### Searching among crystals that contain magnesium for a prescribed formation energy

The formation energy is to be calculated, candidate by candidate, for 11 crystals that contain magnesium until one matches -1.3095 eV/atom within 0.0500 eV/atom. All runs use WC in GPAW 26.7.0.

The table lists the mean nearest-neighbour distance for every candidate, taken from previous calculations.

| candidate | mean nearest-neighbour distance (Å) |
|---|---|
| Mg4PCl5 (P-62m) | 2.49 |
| Mg2Ge (antifluorite) | 2.76 |
| Mg2ZnCdSeS3 (Amm2) | 2.43 |
| Mg3AsP (P3m1) | 2.62 |
| Mg3ZnS4 (P-43m) | 2.38 |
| Ca2MgSbN (P4/mmm) | 2.48 |
| Mg3CdS4 (P3m1) | 2.46 |
| BaMgSi (P4/nmm) | 3.01 |
| Mg6SeS5 (P3m1) | 2.45 |
| Mg2Si (antifluorite) | 2.74 |
| MgAl3Si8 (R-3m) | 2.50 |

Earlier results for crystals that contain magnesium show that a larger mean nearest-neighbour distance mostly goes with a higher formation energy, which guides the choice of candidates.

The search begins with Mg2Ge. Its calculated formation energy is -0.2931 eV/atom.

The result exceeds the target. We turn to Mg2ZnCdSeS3, whose mean nearest-neighbour distance is smaller at 2.43 Å, and obtain -1.0112 eV/atom.

To lower the result, the search moves to a smaller mean nearest-neighbour distance with Mg3ZnS4 (2.38 Å), which gives -1.2752 eV/atom.

With the target of -1.3095 eV/atom met, this crystal is the one sought, found after three runs.